# Search over pressure for the density of SnTeS (P3m1)

The aim was a density of 6.389 g/cm³ for SnTeS (P3m1), with a tolerance of 0.040 g/cm³, reached by varying the pressure. All runs were done in VASP 6.6.1 at the PBE+D3(BJ) level. Runs were available for 0, 2, 4 and 6 GPa, and only for these.

At 0 GPa, the starting point, the result was 5.899 g/cm³. It is known that pressure raises the density. With the value too low, 2 GPa was chosen next and gave 6.196 g/cm³.

Taking a straight line through the previous two runs, the target lay at about 3.3 GPa. 4 GPa was the nearest setting available and gave 6.415 g/cm³. Since this met the target within the tolerance, the search was complete after three runs.